The search covers 11 crystals that contain potassium, and ends when a candidate with a transverse speed of sound of 1.293 km/s, within 0.100 km/s, is found. Each PET-MAD-S 1.6 calculation is done in UPET 0.3.1.

Previously calculated values of the mean nearest-neighbour distance are as follows for each candidate.

```
candidate         structure  mean nearest-neighbour distance (Å)
K4GeCS6               P-62m                               2.3381
KAgSnF6               F-43m                               2.1456
KTaO3      cubic perovskite                               2.1624
KTlBr2                P-3m1                               3.3184
K2TaSbO6             P4/mmm                               2.1526
KNaAu4               P6_3mc                               2.9618
K6MgTe4              P6_3mc                               3.1947
KB6                   Pm-3m                               1.8814
KHBr2                I4/mcm                               2.1307
K8SbP5                 Amm2                               2.9262
KBeSb              P6_3/mmc                               2.8317
```

For crystals that contain potassium, previous results suggest that the transverse speed of sound is mostly lower when the mean nearest-neighbour distance is larger, and the candidates are chosen with this in mind.

Starting with KHBr2, the result is 1.633 km/s. Since this lies above the target, the next candidate is KTaO3, with a larger mean nearest-neighbour distance of 2.1624 Å. It gives 4.105 km/s. Contrary to the rule of thumb, KTaO3 takes the value further from the target. Evidently the mean nearest-neighbour distance is not the only factor. As the result is too high, the search moves to a larger mean nearest-neighbour distance, choosing KNaAu4 (2.9618 Å). This gives 1.512 km/s. As the result is too high, the search moves to a larger mean nearest-neighbour distance, choosing K6MgTe4 (3.1947 Å). This gives 1.542 km/s. Against expectation, the value for K6MgTe4 is further from the target, so the mean nearest-neighbour distance is only part of the picture. As the result is too high, the search moves to a larger mean nearest-neighbour distance, choosing KTlBr2 (3.3184 Å). This gives 1.255 km/s. The target is met by KTlBr2, at 1.255 km/s, after five runs.